# The pressure at which AlGa5N6 (Cm) reaches a given density

The target is a density of 5.681 g/cm³ for AlGa5N6 (Cm), within 0.010 g/cm³. The setting to vary is the pressure. Each run uses BLYP+D3(BJ) in SIESTA 5.4.2. The available settings are 0, 2.5, 5 and 7.5 GPa, and no others.

At 0 GPa, the first run gives 5.524 g/cm³. The value so far is too low. We know that pressure raises the density. So the next setting is 2.5 GPa. It gives 5.601 g/cm³. The last two runs give a straight line. It reaches the target at about 5.1 GPa. We run at 5 GPa, the nearest setting, and get 5.676 g/cm³. The value lies within the tolerance, so we stop.